Finding a target volume per atom among crystals of two elements

Goal: pick, from 12 crystals of two elements, a crystal with a volume per atom of 19.18 Å³ within 0.50 Å³. The volume per atom comes from rev-vdW-DF2 runs in Quantum ESPRESSO 7.5, one candidate at a time.

The mean atomic mass is known beforehand for each candidate:

| candidate | structure | mean atomic mass (u) |
|---|---|---|
| TaS2 | CdI2 type | 81.7 |
| CdO | rock salt | 64.2 |
| BAs | P-6m2 | 42.9 |
| NbS2 | P6_3/mmc | 52.3 |
| PbS | P6_3mc | 119.6 |
| Al2Au | antifluorite | 83.6 |
| BP | Fmm2 | 20.9 |
| Tl2O | R-3m | 141.6 |
| Sb2Te3 | P-3m1 | 125.3 |
| SiC | R-3m | 20.0 |
| MgO | P4/mmm | 20.2 |
| HgF | zinc blende | 109.8 |

Earlier results for crystals of two elements show that a higher mean atomic mass mostly goes with a larger volume per atom. This guides the choice of the next candidate. Starting with MgO, we obtain 16.20 Å³. Below target. Next comes BAs, with a higher mean atomic mass (42.9 u), and the result is 18.56 Å³. A straight line through the last two results puts the target at a mean atomic mass of about 48.9 u. The closest remaining candidate is NbS2, at 52.3 u, and it gives 19.51 Å³. This crystal satisfies the target of 19.18 Å³ within the tolerance, and the search closes after three runs.